### Search among sheets that contain selenium for a wanted in-plane Young's modulus

Target in-plane Young's modulus 68.8 N/m, tolerance 3.0 N/m, among 9 sheets that contain selenium. Calculations one candidate at a time, LDA in the unnamed code.

Mean nearest-neighbour distance of each candidate, from earlier calculations:

| candidate | mean nearest-neighbour distance (Å) |
|---|---|
| TaSeS | 2.48 |
| WSeS | 2.43 |
| SnSeS | 2.60 |
| SnSe2 | 2.69 |
| InBiSe3 | 2.74 |
| Sn4SeS7 | 2.56 |
| WSe2 | 2.51 |
| MoSeS | 2.42 |
| ZrSnSe4 | 2.66 |

Guide for the search: in sheets that contain selenium, earlier results pair a larger mean nearest-neighbour distance mostly with a lower in-plane Young's modulus. First run on SnSe2: 63.1 N/m. Being below the target, this result points to a crystal with a smaller mean nearest-neighbour distance. ZrSnSe4, whose mean nearest-neighbour distance is 2.66 Å, gives 48.1 N/m. The result for ZrSnSe4 moved away from the target, against the rule of thumb. The mean nearest-neighbour distance is not all that counts. A smaller mean nearest-neighbour distance should raise the result. Candidate SnSeS (2.60 Å) gives 67.5 N/m. The target was 68.8 N/m, and this crystal meets it. Search stopped after three runs.